The aim here is to find the strain along [001] under uniaxial stress at which ScInN2 (P4/mmm) attains a maximum zone-centre phonon frequency without LO shift of 475 cm⁻¹, to within 2 cm⁻¹. The maximum zone-centre phonon frequency without LO shift is computed with PBE in VASP 6.6.1. It should be kept in mind that the calculations were restricted to -1.5, -0.75, 0, +0.75 and +1.5 %.

Starting at 0 %, the result is 492 cm⁻¹. The value lies above the target. Since one run alone cannot show the direction, we try +0.75 % next and obtain 479 cm⁻¹.

The last step went in the right direction but not far enough, so the next run goes further, to +1.5 %. It gives 468 cm⁻¹. The settings +0.75 % and +1.5 % are neighbours in the available range, and the target of 475 cm⁻¹ lies between their results, yet neither result falls within the tolerance. The closest is +0.75 %, with 479 cm⁻¹. A straight line between the two results would reach the target at about +1.02 %.